Among 15 crystals of three elements, I looked for a volume per atom of 10.105 Å³ to within 0.500 Å³, calculating one candidate at a time with LDA in SIESTA. I started from the known mean atomic mass of each candidate:

| candidate | structure | mean atomic mass (u) |
|---|---|---|
| PtIrSi2 | P2_1/m | 110.9 |
| NbAlC2 | P4/mmm | 36.0 |
| Ga2InN3 | I-4m2 | 49.4 |
| Zr2HfSe6 | P-31m | 92.8 |
| SrMgS2 | P4/mmm | 44.0 |
| Pb2Bi2Te5 | P-3m1 | 163.4 |
| PtTeSe | P3m1 | 133.9 |
| TaCo2Rh | P4/mmm | 100.4 |
| ZrIN | Pmmn | 77.4 |
| HfTaSi2 | P4/mmm | 103.9 |
| Al3P5N8 | Pmm2 | 21.7 |
| Ge6SnC | P3m1 | 70.8 |
| SrIrAs | P6_3/mmc | 118.3 |
| Mo8TeSe3 | P3m1 | 94.3 |
| Mg3H3N | Pm-3m | 12.8 |

For crystals of three elements, earlier results show a clear tendency: a higher mean atomic mass mostly comes with a larger volume per atom. I let this guide the choice.

1. First up is Mo8TeSe3, with a volume per atom of 16.815 Å³.
2. The result is above the target, so I picked SrMgS2, whose mean atomic mass is lower at 44.0 u. It gives 22.252 Å³.
3. The result for SrMgS2 moved away from the target, against the rule of thumb, so the mean atomic mass is not all that counts. I carried on with the search. Since the value is too high, I chose Mg3H3N, with a mean atomic mass of 12.8 u, which is lower. The result is 10.444 Å³.

This is the crystal I was looking for, and the search ends after three runs.